# A search of crystals of space group P3m1 for a given transverse speed of sound

Target: a transverse speed of sound of 2.95 km/s, within 0.08 km/s, among 12 crystals of space group P3m1. Method: MACE-MPA-0 in MACE 0.3.16, one candidate per run. The mean atomic mass of each candidate is already known and is listed below.

```
candidate,mean atomic mass (u)
Al4B4Sb5As3,62
Zn2HgO3,63
CoNi2Ru,69
Al5BAs6,50
ZnCdHgS3,79
AlIn2AsP2,66
CuAgIrMo,115
HfTaNb4N6,68
CdHg2Te3,149
ZnCdHgTe3,127
Co5Ni2Si2Ge2,56
Al3CoRh,49
```

The choice of candidates is guided by a trend seen in earlier results for crystals of space group P3m1: where the mean atomic mass is higher, the transverse speed of sound is mostly lower.

The first run is for CuAgIrMo and gives 2.01 km/s.

The value is too low, so the search turns to a lower mean atomic mass: ZnCdHgS3, at 79 u, gives 1.84 km/s.

The result for ZnCdHgS3 moved away from the target, against the rule of thumb, so the mean atomic mass is not all that counts. The search continues. Because the last result falls short of the target, Al3CoRh is taken next for its lower mean atomic mass of 49 u. Its result is 3.62 km/s.

The straight line through the two latest results reaches the target at a mean atomic mass near 60 u, so Al4B4Sb5As3, at 62 u the nearest remaining choice, is calculated next. It gives 2.56 km/s.

A straight line through the last two results puts the target at a mean atomic mass of about 57 u. Of the remaining candidates, Co5Ni2Si2Ge2 comes nearest (56 u), and it gives 2.76 km/s.

Because the last result falls short of the target, Al5BAs6 is taken next for its lower mean atomic mass of 50 u. Its result is 2.93 km/s.

This crystal is the one that was looked for, so the search ends here.